We look for a mean nearest-neighbour distance of 1.9969 Å, within 0.0200 Å, among 11 crystals that contain copper. Each candidate is calculated in turn with PBEsol in the unnamed plane-wave code.

The table below gives the known mean atomic mass of each candidate.

\begin{tabular}{lr}
\hline
candidate & mean atomic mass (u) \\
\hline
Hf3CuN4 (Pm-3m) & 81.88 \\
NaCu2 (P6/mmm) & 50.03 \\
AlGaCuAgTe4 (I-4) & 97.32 \\
Ta2CuRu (I4/mmm) & 131.63 \\
BaCuTe2 (P4/nmm) & 114.02 \\
CuPtMo2 (Pmm2) & 112.63 \\
HfInCu2 (Heusler) & 105.10 \\
CuF2 (P4\_2/mnm) & 33.85 \\
AlCu3 (Pm-3n) & 54.41 \\
AlCuIr (P3m1) & 94.25 \\
CuPt4Ir (I422) & 172.68 \\
\hline
\end{tabular}

For crystals that contain copper, earlier results suggest that mean atomic mass and mean nearest-neighbour distance rise together: a higher mean atomic mass usually means a larger mean nearest-neighbour distance. This is how the candidates are chosen. For BaCuTe2, the first candidate, the result is 2.7937 Å. Too high, so a lower mean atomic mass is wanted next. CuF2, with 33.85 u, gives 2.0090 Å. This crystal is the one that was looked for, so the search stops here.